Among 10 crystals of space group Imm2, the search looks for a band gap of 1.36 eV, within 0.05 eV. Each candidate receives its own calculation with LDA in Elk. The crystal structures come from an earlier relaxation with a different method, PBEsol. The table below gives the known mean atomic mass for all candidates.

```
candidate,mean atomic mass (u)
AlIn2P3,58.26
TaNbP2,83.95
TaNbBi2,172.95
Al3As2P,43.63
AlGa2As2P,57.87
YScInN3,48.45
In2BAsP2,62.89
YTaW2Mo2,138.24
GaIn2AsP2,72.71
TaNbSb2,129.34
```

Among crystals of space group Imm2, a higher mean atomic mass mostly goes with a smaller band gap, according to earlier results. The search uses this to choose candidates.

TaNbBi2 comes first and gives 0.00 eV. The result falls short of the target. The search moves to a lower mean atomic mass and takes In2BAsP2 (62.89 u), which gives 0.20 eV. Too low. A candidate with a lower mean atomic mass follows, namely Al3As2P at 43.63 u, and yields 1.33 eV. This matches the target of 1.36 eV, and the search ends after three runs.